The biaxial strain in the (010) plane needed for a set minimum direct gap of HfSnO4 (Cmmm)

Goal: the biaxial strain in the (010) plane at which HfSnO4 (Cmmm) has a minimum direct gap of 4.20 eV, within 0.03 eV. Calculations with G0W0@PBE in ABINIT 10.8.3. All structures had been relaxed with PBEsol before these calculations. The settings are limited to -0.8, 0, +0.8 and +1.6 %.

First run at 0 %: 4.04 eV. The result is too low. To find the direction, a run at -0.8 % follows: 4.21 eV. This is within tolerance, and the search ends after two runs. Interpolated between the runs, the setting for exactly 4.20 eV is about -0.753 %.